## Screening crystals of two elements for a target elastic constant C44

Goal: find which of 12 crystals of two elements has an elastic constant C44 of 18 GPa, within 3 GPa. We calculate the elastic constant C44 one candidate at a time with WC in GPAW 26.7.0.

The table lists the volume per atom of every candidate, taken from earlier calculations.

```
candidate           volume per atom (Å³)
LiBr (rock salt)                   20.04
NbZn3 (Cu3Au type)                 14.61
GaN (rock salt)                     9.58
HfZn (CsCl type)                   17.35
AlAs (wurtzite)                    22.94
ZnTe (zinc blende)                 27.79
FePt (CsCl type)                   13.84
CdO (rock salt)                    12.89
PbS (rock salt)                    25.62
CeS (rock salt)                    22.18
AlP (wurtzite)                     20.50
ZnO (rock salt)                     9.71
```

The choice follows a trend from earlier results: in crystals of two elements, the volume per atom and elastic constant C44 mostly move in opposite directions, so a larger volume per atom points to a lower elastic constant C44.

NbZn3 goes first, with an elastic constant C44 of 99 GPa. Since the value is too high, we try AlAs, which has a larger volume per atom (22.94 Å³). Result: 31 GPa. We fit a straight line to the last two results and find a volume per atom of about 24.53 Å³. Among the rest, PbS (25.62 Å³) is nearest. It gives 19 GPa. That settles it. This crystal is the one sought, found after three runs.